This experiment determines, with PET-MAD-S 1.6 in UPET 0.3.1, the biaxial strain in the (010) plane at which Si2GeSn (Pm) has a mean nearest-neighbour distance within 0.003 Å of 2.454 Å. The protocol allows calculations at 0, +1.5, +3 and +4.5 % and at no intermediate or further settings.

Run 1, at 0 %, gives 2.433 Å. The current result is too low. It is known that stretching a crystal usually moves its atoms apart, so the search moves to +3 %, where the value is 2.472 Å.

Estimate (straight line through the last two runs): about +1.6 %. Next run at +1.5 %, nearest available. Result: 2.453 Å. That lies within the tolerance, and no further runs are needed.